The question here is at which biaxial strain in the (0001) plane the density of SnPb4TeSe4 (R3m) reaches 8.17 g/cm³, within 0.01 g/cm³, and we answer it with LDA calculations in SIESTA. Now, runs can be done at -2.25, -1.5, -0.75 and 0 %, but not at any other setting.

Beginning at 0 %, the result is 8.05 g/cm³.

The value so far is too low, and since stretching a crystal usually lowers its density, the next setting to try is -0.75 %, which gives 8.11 g/cm³.

A straight line through the last two runs reaches the target at about -1.50 %. The nearest setting we can use is -1.5 %, and it gives 8.16 g/cm³.

That is close enough, and with three runs made the search is finished.

The following table lists each of these runs, from the first one to the last.

| strain (%) | density (g/cm³) |
|---|---|
| 0 | 8.05 |
| -0.75 | 8.11 |
| -1.5 | 8.16 |